Matching a required minimum direct gap within crystals that contain gallium

Target: minimum direct gap of 3.7 eV (tolerance 0.2 eV). Candidates: 16 crystals that contain gallium. Method: HSEsol, the unnamed code, one candidate per run. All structures had been relaxed beforehand using PBEsol. Each candidate is listed with its known mean atomic mass.

\begin{tabular}{lrr}
\hline
candidate & structure & mean atomic mass (u) \\
\hline
Ga4InAs5 & R3m & 76.83 \\
GaBP2 & R3m & 35.62 \\
LaGaO3 & Imma & 51.33 \\
AlGa2SbP2 & Imm2 & 58.36 \\
Al2GaInBP5 & R3m & 40.42 \\
GaAlN2 & P4/mmm & 31.18 \\
Sc3GaN4 & R-3m & 32.58 \\
GaBO3 & R-3c & 25.71 \\
AlGa4As3P2 & I-4m2 & 59.26 \\
Sc2GaN3 & P4/mmm & 33.61 \\
AlGaInAs3 & P3m1 & 72.72 \\
GaCu2BiSe4 & I-4 & 90.21 \\
Al2Ga3Sb5 & R3m & 87.19 \\
GaIn2N3 & P3m1 & 56.90 \\
Sc2Ga2SbN5 & I-4m2 & 42.12 \\
NaGaTe2 & I4/mcm & 86.98 \\
\hline
\end{tabular}

Among crystals that contain gallium, a higher mean atomic mass has mostly gone with a smaller minimum direct gap in earlier results, and the search uses this.

The first candidate is AlGa2SbP2. Its minimum direct gap is 1.4 eV.

Since the value is below the target, GaBO3 is chosen for its lower mean atomic mass (25.71 u). Result: 6.1 eV.

Fitting a straight line to the last two points gives a mean atomic mass of about 42.38 u. Sc2Ga2SbN5, at 42.12 u, is the nearest match left. It yields 1.2 eV.

A straight line through the last two results puts the target at a mean atomic mass of about 33.75 u. Of the candidates left, Sc2GaN3 comes nearest, at 33.61 u, and it gives 1.2 eV.

The value is too low. GaAlN2, whose mean atomic mass is lower at 31.18 u, is calculated next and gives 3.6 eV.

This crystal is the one that was looked for.